## Using the biaxial strain in the (001) plane to reach a given volume per atom for ZrPtSi2 (Pmn2_1)

Using MACE with MACE-MPA-0, we search for the biaxial strain in the (001) plane at which the volume per atom of ZrPtSi2 (Pmn2_1) equals 16.082 Å³ within 0.030 Å³. Calculations are possible at -1.2, 0, +1.2 and +2.4 %, but not at any setting in between.

A first run at -1.2 % yields 15.574 Å³. The current value is too low, and stretching a crystal usually gives it more volume. This points towards +1.2 %, where the result is 15.894 Å³. A straight line through the last two runs reaches the target at about +2.6 %. The nearest available setting is +2.4 %, which gives 16.094 Å³. The target of 16.082 Å³ is met within the tolerance, and the search ends here.